Among 13 crystals of four elements, one with a formation energy within 0.08 eV/atom of −0.59 eV/atom is sought. Calculations are performed with PBEsol in VASP 6.6.1 for a single candidate at a time. Values of the volume per atom from earlier calculations are listed below for all candidates.

| candidate | volume per atom (Å³) |
|---|---|
| La2ScRuO6 (P4/mmm) | 12.531 |
| VAgSeO (Pmm2) | 17.781 |
| LaTi2BiO6 (Cm) | 12.075 |
| LaTaGe2O6 (C2/m) | 14.720 |
| WMoPb2O8 (I-4) | 14.756 |
| LaZn2SbO6 (R-3) | 13.480 |
| La2GaInO6 (R-3) | 12.812 |
| YAl2GaN4 (P-42m) | 12.378 |
| AgPt2BiO4 (I4/mmm) | 13.659 |
| BaZrFe2O6 (R3) | 12.092 |
| Y3SiGeF (Pmm2) | 22.854 |
| ScAlAsP (Cc) | 23.872 |
| Be2GaCuS4 (I-42m) | 16.148 |

Since earlier results for crystals of four elements show a higher formation energy mostly where the volume per atom is larger, the candidates are chosen with this in view.

For BaZrFe2O6, the first candidate, the formation energy comes out as −2.24 eV/atom. Since the result is too low, the search moves to a larger volume per atom. The candidate VAgSeO, whose volume per atom is 17.781 Å³, gives −0.78 eV/atom. As the result falls short of the target, the next candidate should have a larger volume per atom. Y3SiGeF, at 22.854 Å³, is chosen and yields −1.22 eV/atom. Contrary to expectation, the result for Y3SiGeF moves away from the target. Since the volume per atom does not account for everything, the search is continued. As the result falls short of the target, the next candidate should have a larger volume per atom. ScAlAsP, at 23.872 Å³, is chosen and yields −0.63 eV/atom. This result matches the target within the tolerance, so the crystal is the one being looked for. The search required four runs.